Goal: an effective electron mass of 0.892 mₑ, within 0.030 mₑ, among 11 crystals of space group R3. One candidate per run, calculated with r2SCAN in GPAW. From earlier calculations, the candidates have the following values of band gap:

| candidate | band gap (eV) |
|---|---|
| Sc2AlBiO6 | 3.2 |
| Zn2CdO3 | 0.6 |
| CsKPbH6O6 | 2.8 |
| Zn5CdSe4S2 | 1.8 |
| CsCdAs3O6 | 3.0 |
| Cd3Se2S | 1.2 |
| Si5Ge2PbC4 | 0.3 |
| Ag6AsPO6 | 1.7 |
| Mg2HfGeO6 | 5.1 |
| Na2TaNbS6 | 1.2 |
| AlIn3S6 | 1.5 |

Within crystals of space group R3, candidates with a larger band gap have mostly shown a larger effective electron mass in earlier results, which directs the selection.

1. Run 1: Zn5CdSe4S2, giving 0.147 mₑ.
2. Next, with a larger band gap: Sc2AlBiO6 (3.2 eV), giving 0.928 mₑ.
3. The last two results give a linear estimate of about 3.1 eV for the band gap, so CsCdAs3O6, at 3.0 eV, is next. It gives 0.892 mₑ.

With this crystal the target 0.892 mₑ is met, and the search ends after three runs.